## Selecting a crystal from crystals of space group P-4m2 that contain carbon by its minimum optical phonon frequency

Which of 10 crystals of space group P-4m2 that contain carbon has a minimum optical phonon frequency of 188.25 cm⁻¹, within 5.00 cm⁻¹? I calculate the minimum optical phonon frequency with PBE in VASP, one candidate at a time. Below, each candidate is listed with its mean atomic mass, which I already have.

```json
[
  {"candidate": "GeSnC14", "mean atomic mass (u)": 22.5},
  {"candidate": "MoSiC2", "mean atomic mass (u)": 37.0},
  {"candidate": "NbSiC2", "mean atomic mass (u)": 36.3},
  {"candidate": "Si2GeC", "mean atomic mass (u)": 35.2},
  {"candidate": "TaSiC2", "mean atomic mass (u)": 58.3},
  {"candidate": "TaNbC2", "mean atomic mass (u)": 74.5},
  {"candidate": "TiSiC2", "mean atomic mass (u)": 25.0},
  {"candidate": "GePbC2", "mean atomic mass (u)": 76.0},
  {"candidate": "GeSiC2", "mean atomic mass (u)": 31.2},
  {"candidate": "SiPbC2", "mean atomic mass (u)": 64.8}
]
```

Earlier results for crystals of space group P-4m2 that contain carbon show that those with a higher mean atomic mass mostly have a smaller value of minimum optical phonon frequency. I use this to choose the next candidate. I start with GeSiC2, which gives 281.76 cm⁻¹. Above the target. A crystal with a higher mean atomic mass comes next, SiPbC2 with 64.8 u, giving 186.93 cm⁻¹. That matches the target of 188.25 cm⁻¹ within the tolerance, and I stop after two runs.